The task here is to find the share of Si replaced by Sn at which Si3Ge3N8 (R-3m) has a lattice parameter c of 13.9088 Å, allowing 0.0700 Å either way. The calculations use PBE in the unnamed plane-wave code. For this question, I am limited to 0, 33.3, 66.7 and 100 %.

A run at 33.3 % comes first, and it yields 14.4270 Å. Since the result lies above the target and one run says nothing about the direction, I add a run at 66.7 %, which gives 14.7061 Å. The value moved away from the target. Going the other way, to 0 %, I get 13.9445 Å. With 13.9445 Å at 0 %, the target of 13.9088 Å is met after three runs.